**AlP (wurtzite): finding the right thickness of a film with (10-10) faces for a target ionisation energy**

So for AlP (wurtzite), we're looking for the thickness of a film with (10-10) faces where the ionisation energy comes out at 5.64 eV, within 0.01 eV. The runs are PBEsol, done in Quantum ESPRESSO 7.5. We didn't relax the structures in this step. They'd been relaxed with r2SCAN before. The choices are 6.7, 10, 13.4 and 16.7 Å. Those are the only settings we can run.

Let's begin at 6.7 Å. We get 5.76 eV.

The first run used the extreme setting. Its value came out too high. That leaves one direction. We try 13.4 Å and get 5.66 eV.

Still short of the target. We go further, to 16.7 Å. There it's 5.64 eV.

Close enough to 5.64 eV. We can stop.